The question is which of 9 single layers reaches an electron affinity of 5.75 eV, to within 0.09 eV. Each candidate is calculated in turn using PBE+D3 in VASP. Before these calculations, the structures were relaxed with a different method, PBE+D3(BJ).

For each candidate, the band gap was already available from earlier calculations:

| candidate | band gap (eV) |
|---|---|
| GaInSeS | 1.36 |
| CdGeI6 | 0.36 |
| SnO | 3.03 |
| CaMg2I6 | 3.62 |
| MgCdCl4 | 4.24 |
| Bi4Te3S3 | 0.49 |
| BiSb3Te4Se2 | 0.70 |
| Mg2ZnCl6 | 4.84 |
| InCuP2Se6 | 0.62 |

The choice was guided by earlier results for single layers, among which those with a larger band gap mostly have a smaller electron affinity.

The first candidate is InCuP2Se6, and its electron affinity comes out as 4.38 eV.

Because this is too low, we move to a smaller band gap and calculate CdGeI6, whose band gap is 0.36 eV. This gives 5.69 eV.

This is within the tolerance, and the search ended after two runs with this crystal.